Selecting from crystals that contain lead a crystal with a chosen minimum direct gap

We now seek, among 9 crystals that contain lead, a crystal with a minimum direct gap of 0.64 eV, allowing 0.10 eV. The minimum direct gap is obtained with rSCAN in VASP for one candidate after another.

The following table lists the known mean atomic mass of every candidate.

```json
[
  {"candidate": "HfSnPb2O6 (P4mm)", "mean atomic mass (u)": 80.8},
  {"candidate": "HfTiPb2O6 (P4mm)", "mean atomic mass (u)": 73.7},
  {"candidate": "TiSnPb2O6 (I4mm)", "mean atomic mass (u)": 67.7},
  {"candidate": "CsPbBrCl2 (P4/mmm)", "mean atomic mass (u)": 98.2},
  {"candidate": "BaTi2PbO6 (P4/mmm)", "mean atomic mass (u)": 53.6},
  {"candidate": "TaPbNO2 (P4/mmm)", "mean atomic mass (u)": 86.8},
  {"candidate": "SrTi2PbO6 (P4/mmm)", "mean atomic mass (u)": 48.7},
  {"candidate": "Pb2TeS (P4/mmm)", "mean atomic mass (u)": 143.5},
  {"candidate": "HgPbTeSe (R3m)", "mean atomic mass (u)": 153.6}
]
```

Among crystals that contain lead, a higher mean atomic mass has mostly gone together with a smaller minimum direct gap in earlier results, and the search makes use of this. The search starts with HfTiPb2O6. Its minimum direct gap is 3.26 eV. The result lies above the target. We therefore turn to a crystal with a higher mean atomic mass, namely HgPbTeSe (153.6 u), and obtain 0.59 eV. With this, the crystal that matches the target of 0.64 eV has been found.